This section determines the thickness of a film with (100) faces at which the minimum direct gap of Sc3GaN4 (I4/mmm) reaches 1.04 eV, within 0.02 eV, using PBE calculations in the unnamed code. Calculations are available only at the settings 4.5, 6.7, 9 and 11.2 Å.

Starting at 11.2 Å, the calculation returns 0.91 eV. The value from the first run, made at the end of the available range, is too low. The search accordingly moves to the settings that remain on one side, beginning with 9 Å, which gives 0.96 eV.

The direction was correct but the change too small. A run further on, at 4.5 Å, yields 1.33 eV. As 4.5 Å and 9 Å give results on either side of the target, the next setting is 6.7 Å. It yields 1.05 eV. The result therefore matches the target of 1.04 eV within the tolerance, and no further runs are needed.

The runs are summarized below in the sequence in which they were made.

```
thickness (Å)	minimum direct gap (eV)
11.2	0.91
9	0.96
4.5	1.33
6.7	1.05
```